Selecting one of the crystals that contain tin by its volume per atom

Which of 11 crystals that contain tin has a volume per atom of 27.84 Å³, within 0.80 Å³? Candidates are calculated one at a time with rev-vdW-DF2 in VASP 6.6.1.

The mean atomic mass is available for all candidates and appears in the following table.

| candidate | structure | mean atomic mass (u) |
|---|---|---|
| Sn3Se4S2 | Cm | 82 |
| SnPbTe2 | Amm2 | 145 |
| Sn2TeSe | R-3m | 111 |
| TiNi2Sn | Heusler | 71 |
| GeSnBi2Se5 | R3m | 112 |
| NbSnSe4 | C2/m | 88 |
| Ca3SnBr8 | P3m1 | 73 |
| MgCuSn2H6 | Amm2 | 33 |
| SnBiSbTe4 | P2_1/m | 137 |
| Sn2O3 | Cmcm | 57 |
| ZrSn2Se3S3 | Cm | 74 |

Earlier results are available for crystals that contain tin. They show that the volume per atom mostly rises with the mean atomic mass, so a higher mean atomic mass points to a larger volume per atom. This guides the selection.

The first candidate is TiNi2Sn, with a volume per atom of 14.07 Å³. The value lies below the target. The next choice is SnBiSbTe4, with a higher mean atomic mass of 137 u. It gives 33.43 Å³. Drawing a straight line through the last two results gives a mean atomic mass near 118 u. GeSnBi2Se5, with a mean atomic mass of 112 u, is the nearest candidate left and yields 27.84 Å³. The result agrees with the target of 27.84 Å³ within the tolerance. This crystal is the one looked for.